For InN (wurtzite), we want the thickness of a film with (11-20) faces at which its electron affinity equals 4.830 eV within 0.003 eV. Runs with PBE in GPAW settle this. The settings available for the runs were 5.4, 7.2, 9 and 10.7 Å, and no others.

Starting with 10.7 Å, we get 4.984 eV.

With the first run at an extreme setting and its value too high, every remaining setting lies on one side of it. Of these, we take 7.2 Å next, and it gives 4.830 eV. The result is within the tolerance, so the search is complete after two runs in total.